# The biaxial strain in the (100) plane at which SiSe2 (Ibam) reaches a target volume per atom

The aim is to find the biaxial strain in the (100) plane that gives SiSe2 (Ibam) a volume per atom of 27.44 Å³, to within 0.03 Å³. We run calculations with rev-vdW-DF2 in VASP 6.6.1 to find it. The runs are limited to -0.5, 0, +0.5 and +1 %.

The first result, at 0 %, is 27.66 Å³. The result was too high, so the setting had to change. From physics, stretching a crystal usually gives it more volume. This points to -0.5 %, which gave 27.43 Å³. This result is within the tolerance. The search took two runs in total.